Setting the band gap of Ba3Ti2SnO9 (Cmmm) through the biaxial strain in the (010) plane

The aim is to find the biaxial strain in the (010) plane at which Ba3Ti2SnO9 (Cmmm) has a band gap of 2.317 eV, to within 0.007 eV. Calculations use PBEsol in GPAW 26.7.0. The available settings are -0.75, 0, +0.75 and +1.5 %. No other settings can be run.

The search begins at +0.75 %, which gives 2.261 eV. This is too low. One run does not show which way to go, so a second run is made at +1.5 %. It gives 2.210 eV. From a straight line through the last two points, the target lies at about -0.07 %. The run at 0 % gives 2.314 eV. That is close enough to 2.317 eV. No further runs are needed.